Which share of In replaced by Al gives In4As3P (Amm2) the transverse speed of sound we want?

The task is to find the share of In replaced by Al at which In4As3P (Amm2) has a transverse speed of sound of 3.019 km/s, within 0.050 km/s. I use PBEsol in VASP for the calculations. Keep in mind that the calculations cover just 25, 50, 75 and 100 %. Values in between were not computed.

Starting at 100 %, I obtain 3.478 km/s. My first run already used a setting at one end of the range, and its value came out too high. That leaves only settings on one side, so I try 50 % next. It gives 2.723 km/s. Drawing a straight line through the last two results, I expect the target near 70 %. I run the closest available setting, 75 %, and get 3.045 km/s. That is close enough to 3.019 km/s, and the search ends.